## Biaxial strain in the (001) plane as a control on the density of states near the Fermi level of TaAl5CuMo (P4/mmm)

This section traces a search for the biaxial strain in the (001) plane at which the density of states near the Fermi level of TaAl5CuMo (P4/mmm) equals 0.376 states/eV per atom, within 0.006 states/eV per atom, based on optB88-vdW calculations performed in CP2K. The crystal structures entering these calculations had been relaxed with r2SCAN in a prior step. No settings other than -3, -2, -1 and 0 % were considered in the runs.

The search opens with a run at -3 %, which gives 0.300 states/eV per atom.

A value that is too low at the very end of the range leaves only one direction open. The search accordingly moves to -2 %, where the result is 0.335 states/eV per atom.

Fitting a straight line to the last two results gives an estimate of about -0.8 %. The nearest available choice is -1 %, where the calculation returns 0.377 states/eV per atom.

This meets the target of 0.376 states/eV per atom within the tolerance, which concludes the search after three runs.